We look for a crystal among 13 crystals of space group Pmmn whose formation energy is -0.45 eV/atom, to within 0.06 eV/atom. Each candidate is calculated in turn with MACE-MPA-0, using MACE. For each candidate, the mean nearest-neighbour distance is already known from previous calculations. The values are:

```
candidate  mean nearest-neighbour distance (Å)
TiAlN2                                   2.041
TiAgPd2                                  2.784
Rb3AuGe4                                 2.933
InSb                                     3.061
GaSb                                     2.894
NiPtGe                                   2.397
Ni3Mo                                    2.548
TiAl2N3                                  2.035
CsNa2BO3                                 1.921
ZrTiS4                                   2.433
InAu2Sb                                  2.849
HfNb3Si4                                 2.604
GaAlN2                                   2.055
```

Among crystals of space group Pmmn, a larger mean nearest-neighbour distance has mostly gone together with a higher formation energy in earlier results. The search uses this as a guide.

For ZrTiS4, the first crystal calculated, the result is -1.28 eV/atom. Since the value is too low, the next candidate is Rb3AuGe4, with a larger mean nearest-neighbour distance of 2.933 Å. Its result is -0.26 eV/atom. From a linear estimate through the last two results, the target lies near a mean nearest-neighbour distance of 2.840 Å. The closest remaining candidate is InAu2Sb, at 2.849 Å, which gives -0.15 eV/atom. For InAu2Sb the value moved the wrong way, which shows that the mean nearest-neighbour distance is not the only factor. The search continues from here. Since the value is too high, the next candidate is TiAgPd2, with a smaller mean nearest-neighbour distance of 2.784 Å. Its result is -0.42 eV/atom. This crystal therefore meets the requirement, which completes the search.